This entry determines the biaxial strain in the (0001) plane at which the maximum zone-centre phonon frequency without LO shift of Na2HCl (R-3m) reaches 682.79 cm⁻¹, within 1.00 cm⁻¹, using PBEsol calculations in VASP. Runs exist for -2.4, -1.6, -0.8 and 0 % only.

Starting at 0 % yields 656.14 cm⁻¹. Too low a value at the very first setting, which lies at one end of the range, leaves settings on one side only. Of these, −0.8 % is tried next and gives 664.02 cm⁻¹. On a straight line through the previous two results the target falls at about −2.71 %. Running at −2.4 %, the nearest setting, gives 682.39 cm⁻¹. The search is complete after three runs, since the result lies within the tolerance.